Which of 11 crystals that contain cadmium has a bulk modulus of 73.0 GPa, within 1.0 GPa? I calculated the bulk modulus with optB88-vdW in CP2K, one candidate at a time. The table below lists the volume per atom for every candidate, taken from earlier calculations.

| candidate | volume per atom (Å³) |
|---|---|
| CdIBr (P3m1) | 33.3 |
| CdPbSe2 (P4/mmm) | 27.6 |
| CdPbAs2 (I-42d) | 31.5 |
| CdGeAs2 (I-42d) | 26.8 |
| La2CdS4 (spinel) | 29.4 |
| Ca3Tl2Cd (P-3m1) | 28.9 |
| CdAg (CsCl type) | 19.8 |
| CdSe (rock salt) | 24.0 |
| Cd3PbSe4 (Pm-3m) | 25.7 |
| Cd4TeSe3 (P-43m) | 31.6 |
| CdPb3Se4 (Pm-3m) | 29.4 |

For crystals that contain cadmium, earlier results show a clear tendency: a larger volume per atom mostly comes with a lower bulk modulus. I let this guide the choice. First up is CdGeAs2, with a bulk modulus of 51.0 GPa. That is too low, so next comes a crystal with a smaller volume per atom: CdAg, with 19.8 Å³. It gives 72.8 GPa. So this is the crystal the search was meant to find.